I am searching 9 point defects in crystals that contain tungsten for a defect formation energy of 5.39 eV, within 0.10 eV, calculating one candidate at a time with PBE+D3(BJ) in VASP 6.6.1.

From earlier calculations I already have the outward shift of the neighbours of each candidate:

\begin{tabular}{lrrr}
\hline
candidate & crystal structure & defect & mean outward shift of neighbours (Å) \\
\hline
WMoTeS3 & P3m1 & W vacancy (next to 6 S), cell of 35 atoms & 0.03 \\
TiWTe2S2 & P-6m2 & Ti-on-Te antisite, cell of 24 atoms & -0.10 \\
W2MoSnS8 & P3m1 & S vacancy (site 6 of 8), cell of 35 atoms & 0.03 \\
NbW3Se4S4 & P3m1 & W vacancy (site 2 of 3), cell of 35 atoms & 0.00 \\
ZrWMo2S8 & Pmm2 & S-on-Mo antisite (site 2 of 2), cell of 24 atoms & 0.05 \\
WMo3Te2Se3S3 & Pm & Te vacancy (next to 1 Mo and 2 W), cell of 23 atoms & -0.09 \\
W2Mo2Se5S3 & Pm & Se vacancy (site 2 of 5), cell of 23 atoms & -0.05 \\
WMo3Se8 & P-6m2 & Mo vacancy (site 1 of 2), cell of 35 atoms & -0.03 \\
W4Se3S5 & P3m1 & Se vacancy (site 3 of 3), cell of 35 atoms & -0.08 \\
\hline
\end{tabular}

Earlier results for point defects in crystals that contain tungsten show that those with a larger outward shift of the neighbours mostly have a higher defect formation energy. I use this to choose the next candidate. First run: the Se vacancy in W4Se3S5, with a defect formation energy of 2.69 eV. To bring the value up I chose the W vacancy in NbW3Se4S4, whose outward shift of the neighbours of 0.00 Å is larger. Its result is 5.36 eV. This is within tolerance, so the search ends here after two runs.